# Selecting from crystals of four elements by target bulk modulus

The aim is to find, among 10 crystals of four elements, one with a bulk modulus of 167.8 GPa, to within 5.0 GPa. The bulk modulus is calculated with MACE-MPA-0+D3(BJ) in MACE, one candidate at a time. For each candidate, the mean nearest-neighbour distance from earlier calculations is as follows.

| candidate | structure | mean nearest-neighbour distance (Å) |
|---|---|---|
| Sc2TaNbO8 | P2 | 1.9585 |
| Al6Ga2Te3Se5 | Pm | 2.4933 |
| Ga4TeSe2S | Cm | 2.4458 |
| Zn4Cd4Te7S | Cm | 2.6309 |
| BaSrHf2O6 | Cmcm | 2.2139 |
| Ba2ZrSnO6 | P4/mmm | 2.2588 |
| NaLiY2S4 | P-1 | 2.6468 |
| Ga4TeSeS2 | Cm | 2.4305 |
| ZnAlInO4 | Imma | 1.9839 |
| NiPtRu2Ge4 | Pm | 2.4329 |

Among crystals of four elements, a larger mean nearest-neighbour distance has mostly gone with a lower bulk modulus in earlier results. The choice follows this. The search starts with NaLiY2S4, which gives 53.6 GPa. The last result is too low, so a crystal with a smaller mean nearest-neighbour distance comes next: BaSrHf2O6, at 2.2139 Å. It gives 160.8 GPa. That is too low. The next candidate has a smaller mean nearest-neighbour distance: ZnAlInO4 (1.9839 Å), which gives 168.6 GPa. That matches the target of 167.8 GPa within the tolerance, so this is the crystal looked for, found after three runs.